## Finding a crystal with a set longitudinal speed of sound among crystals of space group Cm

This brief looks among 13 crystals of space group Cm for one with a longitudinal speed of sound of 6.33 km/s, with a tolerance of 0.10 km/s. Runs use PBEsol in the unnamed plane-wave code, one candidate at a time. The mean atomic mass is already known for each candidate, as listed below.

```
candidate      mean atomic mass (u)
Si6GeSn                       44.98
Al5InSbAs4P                   58.51
Na2LiSc3N3Cl3                 28.01
Al2GaInSbAs3                  73.13
HgCdTe2                      142.05
AlB2SbAsP                     46.04
Cs2LiGaH5F                    36.65
Si2C                          22.73
AlGaIn2As3P                   72.76
ZrHf3Si8                      70.95
TaAg2Pt2                     157.37
Ga3In3Sb2As4                  91.40
AlGaIn2P4                     56.28
```

Guide for the choice: in earlier results for crystals of space group Cm, crystals with a higher mean atomic mass have mostly had a lower longitudinal speed of sound. I start with HgCdTe2, which gives 2.96 km/s. The result is below the target. Next is ZrHf3Si8, whose mean atomic mass is lower at 70.95 u. It gives 6.09 km/s. A linear estimate places the target at about 65.50 u in mean atomic mass. Among the remaining crystals, Al5InSbAs4P (58.51 u) is nearest. Its result is 5.32 km/s. Contrary to the rule of thumb, the result for Al5InSbAs4P drifted away from the target. The mean atomic mass is not the only factor. Since the value falls short, I move to a lower mean atomic mass and choose Cs2LiGaH5F (36.65 u). The result is 2.78 km/s. The run for Cs2LiGaH5F goes against the tendency. Other factors besides the mean atomic mass matter. Since the value falls short, I move to a lower mean atomic mass and choose Si2C (22.73 u). The result is 9.61 km/s. Fitting a straight line to the last two results gives a mean atomic mass of about 29.41 u. The nearest candidate left is Na2LiSc3N3Cl3, at 28.01 u, which gives 6.26 km/s. It matches the target of 6.33 km/s, and I stop after six runs.